Among 10 selenium-doped crystals, one with a maximum gap near the Fermi level of 4.019 eV within 0.100 eV is searched for. Each candidate is calculated in turn with HSE06 using the unnamed code. From previous calculations, the change in volume per atom is available for each candidate. These values are given below.

\begin{tabular}{lrrr}
\hline
candidate & crystal structure & defect & change in volume (\%) \\
\hline
Ba2SnO4 & I4/mmm & Se-doped, cell of 35 atoms & 5.85 \\
TiAl2O5 & Cmcm & Se-doped, cell of 48 atoms & 5.45 \\
Ag2HgGeTe3S & Cm & Se-doped, cell of 32 atoms & 0.49 \\
CuCSN & R3m & Se-doped, cell of 32 atoms & 1.70 \\
ZrSiO4 & I4\_1/amd & Se-doped, cell of 48 atoms & 3.32 \\
BeCd3S4 & P-43m & Se-doped, cell of 32 atoms & 0.88 \\
NbAlO4 & C2/m & Se-doped, cell of 48 atoms & 3.12 \\
CaSiO3 & cubic perovskite & Se-doped, cell of 40 atoms & 6.39 \\
CuPN2 & I-42d & Se-doped, cell of 40 atoms & 4.95 \\
LiNbO3 & R3c & Se-doped, cell of 40 atoms & 0.17 \\
\hline
\end{tabular}

For selenium-doped crystals, earlier calculations indicate that the maximum gap near the Fermi level is mostly larger where the change in volume per atom is larger. Candidates are selected with this in mind.

The search starts with Se-doped Ba2SnO4, for which 3.646 eV is obtained.

Too low. A larger change in volume per atom is chosen next, that of Se-doped CaSiO3 (6.39 %), which yields 3.953 eV.

This crystal is therefore the one that was sought, and the search ends.